The target is a mean nearest-neighbour distance of 2.4257 Å for NbW3SeS7 (Pm), with a tolerance of 0.0005 Å. The setting varied is strain along [100] under uniaxial stress, and each point is calculated with PBE+D3(BJ) in GPAW. Only -2, -1, 0, +1 and +2 % can be used as settings for the runs.

The search begins at −2 %, with a result of 2.4124 Å.

Because stretching a crystal usually moves its atoms apart, a value that is too low points to 0 % as the next setting. That run gives 2.4223 Å.

By a linear estimate, the target lies at about +0.7 %. The next run uses +1 %, the nearest available, and gives 2.4246 Å.

The last step did not go far enough. Continuing in the same direction to +2 % yields 2.4258 Å.

With the result this close to 2.4257 Å, within the tolerance, no further runs are needed. The search took four runs.

Between the runs, interpolation gives about +1.92 % for exactly 2.4257 Å.